To find which of 14 crystals of three elements has a maximum zone-centre phonon frequency without LO shift of 425 cm⁻¹ within 10 cm⁻¹, candidates are calculated singly with MACE-MPA-0 in MACE.

The table lists the mean nearest-neighbour distance of each candidate from earlier calculations.

| candidate | mean nearest-neighbour distance (Å) |
|---|---|
| Zr3GeO8 (Cmmm) | 2.01 |
| TiWSi4 (Cmmm) | 2.60 |
| MgZn5S6 (R3) | 2.37 |
| Nb2BO (R-3m) | 2.26 |
| TiAl3Pt2 (P-3m1) | 2.68 |
| TiAlNi (P3m1) | 2.55 |
| K3Ca2Cl7 (I4/mmm) | 2.85 |
| CsV2P2 (I4/mmm) | 2.65 |
| NaCrS2 (R-3m) | 2.55 |
| ScAgSi (P-62m) | 2.69 |
| Mg4CdO5 (I4/m) | 2.09 |
| AlCo2Ru (Heusler) | 2.53 |
| Cr3FeSi4 (R3) | 2.31 |
| NiCu3Pt2 (P-3m1) | 2.60 |

Earlier results for crystals of three elements show that those with a larger mean nearest-neighbour distance mostly have a lower maximum zone-centre phonon frequency without LO shift. This trend guided the choice of candidates. A first calculation for TiAl3Pt2 yields 295 cm⁻¹. Too low, so the search moves to a smaller mean nearest-neighbour distance. AlCo2Ru, with 2.53 Å, gives 280 cm⁻¹. With AlCo2Ru, the result moves the wrong way despite the rule of thumb, so the mean nearest-neighbour distance does not explain everything. The search proceeds. Since the value is below the target, Nb2BO is chosen for its smaller mean nearest-neighbour distance of 2.26 Å. Its result is 507 cm⁻¹. The last two results, joined by a straight line, point to a mean nearest-neighbour distance of about 2.36 Å. MgZn5S6, at 2.37 Å, is the closest left and gives 330 cm⁻¹. By a straight line through the two latest results, the target lies near a mean nearest-neighbour distance of 2.31 Å. The nearest remaining candidate is Cr3FeSi4, with 2.31 Å, which gives 429 cm⁻¹. This crystal satisfies the target, and no further candidates are needed.